Target: a density of 4.027 g/cm³ (tolerance 0.005 g/cm³) for GaP (zinc blende), adjusted through the strain along [110] under uniaxial stress. Method: PET-OMat-S, UPET. Within this data set, the setting takes the values -2, -1, 0, +1 and +2 % only.

The search starts at 0 %, with a result of 4.006 g/cm³. The value obtained so far is too low, and stretching a crystal usually lowers its density. The search therefore moved to −1 %, where the result is 4.030 g/cm³. The result agrees with the target of 4.027 g/cm³ within the tolerance, so no further runs were made.